### Screening crystals of two elements by density

I look among 11 crystals of two elements for one with a density of 7.4 g/cm³ within 0.3 g/cm³, calculating each candidate in turn with PBE in SIESTA. The table gives the known mean atomic mass of each candidate.

| candidate | structure | mean atomic mass (u) |
|---|---|---|
| NiCu | R-3m | 61.12 |
| Zr3N | R-3c | 71.92 |
| TiS2 | Fd-3m | 37.33 |
| CoRu | R-3m | 80.00 |
| MnF2 | P4_2/mnm | 30.98 |
| Ni2Si | Pnma | 48.49 |
| LaBi | rock salt | 173.94 |
| V3Si | Pm-3n | 45.23 |
| PtRu3 | Imm2 | 124.57 |
| AgPd3 | Cmmm | 106.78 |
| NbRu | R-3m | 96.99 |

My choice was guided by earlier results for crystals of two elements. In these, a higher mean atomic mass mostly comes with a higher density.

For V3Si, the first candidate, I get 5.7 g/cm³.

To bring the value up, I pick NiCu, with a higher mean atomic mass (61.12 u), and get 9.0 g/cm³.

From a straight line through the last two points, the target should lie at a mean atomic mass of about 53.42 u. Among the remaining crystals, Ni2Si at 48.49 u is closest. It gives 7.3 g/cm³.

Ni2Si meets the target with 7.3 g/cm³, after three runs.